### Finding a target formation energy among crystals that contain molybdenum

Among 10 crystals that contain molybdenum, we seek one whose formation energy is -0.423 eV/atom, to within 0.030 eV/atom. Runs in Quantum ESPRESSO with AM05 give the formation energy candidate by candidate. The table lists the volume per atom of every candidate, taken from earlier calculations.

| candidate | structure | volume per atom (Å³) |
|---|---|---|
| Nb3MoN4 | P-6m2 | 10.255 |
| TaMoCS | P3m1 | 12.505 |
| TaMoCO | P3m1 | 10.680 |
| ZrMoCN | P4/mmm | 10.989 |
| NbWMo2 | P4/mmm | 15.846 |
| TaMoCN | P3m1 | 10.462 |
| TaMoAsC | P3m1 | 13.293 |
| NbVMo2 | P4/mmm | 15.175 |
| NbRuMo2 | P4/mmm | 15.309 |
| NbMoCN | P3m1 | 10.461 |

Among crystals that contain molybdenum, earlier results show that a larger volume per atom mostly goes with a higher formation energy. This guides the choice.

The candidate NbRuMo2 goes first and gives 0.057 eV/atom. That is too high, so the next candidate has a smaller volume per atom: TaMoCS, at 12.505 Å³. It gives -0.433 eV/atom. This crystal is the one the search looks for, and the search ends after two runs.